# Selection of crystals that contain chlorine by electronic permittivity

The target is an electronic permittivity of 2.946, with a tolerance of 0.090. The candidates are 11 crystals that contain chlorine. The electronic permittivity comes from LDA calculations in Quantum ESPRESSO, one crystal at a time. PBEsol was used for the preceding structure relaxation. Below is the band gap for every candidate. These values were calculated earlier.

```
candidate,band gap (eV)
KCl (rock salt),4.81
K2ICl (P4/mmm),3.95
Ca2AsCl (P3m1),1.55
Li3ClO (Pm-3m),4.65
CsKCd2Cl6 (Fm-3m),1.48
Cs2GeCl6 (Fm-3m),2.00
YClO (P4/nmm),4.81
Ca3AsCl3 (Pm-3m),1.56
CaClF (P4/nmm),5.37
Cs2NaYCl6 (Fm-3m),4.93
Li4NCl (R-3m),1.67
```

For crystals that contain chlorine, the electronic permittivity mostly falls as the band gap rises. Earlier results show this. The choice of the next candidate follows it.

The search starts with Li3ClO. The result is 3.254. Above the target. The search turns to Cs2NaYCl6, whose band gap is 4.93 eV, a larger value. Its result is 2.889. This crystal is the match. The search took two runs.